Candidates are 14 films with (100) faces that contain sulfur. Want ionisation energy at 5.739 eV, within 0.060 eV. PBEsol in VASP, one at a time.

Below is the band gap for every candidate, taken from earlier calculations.

```
candidate       crystal structure    film  band gap (eV)
MgCd4Se4S(100)               Imm2   6.4 Å           1.50
CuBiS2(100)                  Pnma  15.4 Å           0.27
RbKS3(100)                 Cmc2_1   7.4 Å           1.66
Zn3SeS2(100)                 Imm2   3.9 Å           2.70
Li2GePbS4(100)              I-42m   9.7 Å           1.92
Li3PS4(100)                 I-42m  13.9 Å           2.11
AgAuS(100)                   Cmcm   6.7 Å           0.79
Pb4TeSe2S(100)             I4/mmm   9.2 Å           0.34
CuSbS2(100)                  Pnma  15.0 Å           0.22
ScBS3(100)                  I-4m2   3.4 Å           1.17
CsTlP2S6(100)                Imm2   7.1 Å           1.77
ZnCd2SeS2(100)              I-4m2   6.1 Å           1.54
Mg2SeS(100)                  Pmmn   5.6 Å           0.42
KLiZnS2(100)                I-4m2   5.9 Å           1.41
```

Among films with (100) faces that contain sulfur, earlier results link a larger band gap to a higher ionisation energy in most cases. The choice follows this. Run 1 is Pb4TeSe2S(100). Its ionisation energy comes out at 4.210 eV. This is below the target, so a crystal with a larger band gap is next: Li3PS4(100), with 2.11 eV. It gives 5.719 eV. This is the crystal we were looking for. The search ends.